Looking through crystals that contain fluorine for the target volume per atom

Goal: find which of 13 crystals that contain fluorine has a volume per atom of 15.9 Å³, within 0.4 Å³. We calculate the volume per atom one candidate at a time with SevenNet-0 in SevenNet 0.13.0.

The table below gives the mean atomic mass, known in advance, for each candidate.

| candidate | mean atomic mass (u) |
|---|---|
| Ca2PbF6 (P-3m1) | 44.59 |
| InTlBi2F8 (Cm) | 74.10 |
| KSrGeO3F (P-6m2) | 38.05 |
| MgSc2N2F2 (F-43m) | 25.75 |
| Y4N3F3 (P2/m) | 45.46 |
| HfGe3F10 (Pmmm) | 41.88 |
| Rb2IrF6 (P-3m1) | 53.02 |
| Cs3KP2O6F2 (Pmn2_1) | 45.27 |
| La4Sb2BrClF4 (Pmm2) | 82.54 |
| K2CoAgF6 (Fm-3m) | 35.90 |
| Na2YS2F (Cmmm) | 36.33 |
| Li3OF (Pm-3m) | 11.16 |
| KSrSiO3F (P-6m2) | 31.69 |

For crystals that contain fluorine, earlier results link a higher mean atomic mass to a larger volume per atom in most cases. That guides which candidate comes next.

First candidate: HfGe3F10. Its volume per atom comes out at 12.3 Å³.

Too low. We pick Rb2IrF6 with a higher mean atomic mass of 53.02 u and obtain 17.7 Å³.

From the last two results, a straight line places the target at a mean atomic mass of about 49.31 u. Y4N3F3, with 45.46 u, lies closest and yields 15.0 Å³.

The search ends with no match after three runs. Judging by the results and the guiding rule, the wanted mean atomic mass lies between 45.46 u and 53.02 u, but the untried candidates offer nothing there. The best result remains 15.0 Å³ for Y4N3F3.